# Search over pressure for a target volume per atom of ScNbO4 (P-4m2)

Target: volume per atom of ScNbO4 (P-4m2) equal to 10.07 Å³, within 0.03 Å³. The pressure needed is found from PBEsol calculations in GPAW 26.7.0. Only the settings 0, 3, 6 and 12 GPa are available for calculation.

The first run is made at 0 GPa. Result: 10.36 Å³.

The value so far is too high. Since pressure lowers the volume per atom, the next setting was taken on the side this indicates: 6 GPa, which gave 10.06 Å³. This meets the target of 10.07 Å³ within the tolerance. No further runs were made.